We seek, among 10 crystals of space group Amm2, a crystal with a volume per atom of 30.8 Å³ to within 0.6 Å³. Each candidate is calculated in turn with PBE, using VASP. The candidates are listed below together with their mean atomic mass, which is known already.

```
candidate,mean atomic mass (u)
BeSn2S3,57.1
TiMoSi4,42.7
Mg6CuC,27.7
CoSi2,38.4
ErSc2Sb3,103.7
CdHg3Se4,128.8
BaMg6Cd,49.4
Ge3I,86.2
FePt,125.5
SnBi2O5,77.1
```

For crystals of space group Amm2, earlier results suggest a simple guide: a higher mean atomic mass usually comes with a larger volume per atom. The choice of candidates follows this rule. A first calculation, for BeSn2S3, gives 22.5 Å³. As the last result is too low, we move to ErSc2Sb3, whose mean atomic mass is higher at 103.7 u, and obtain 24.8 Å³. Since the result falls short of the target, we turn to a higher mean atomic mass and take CdHg3Se4, with 128.8 u, which gives 30.7 Å³. The value lies within the tolerance, so this is the crystal the search was meant to find.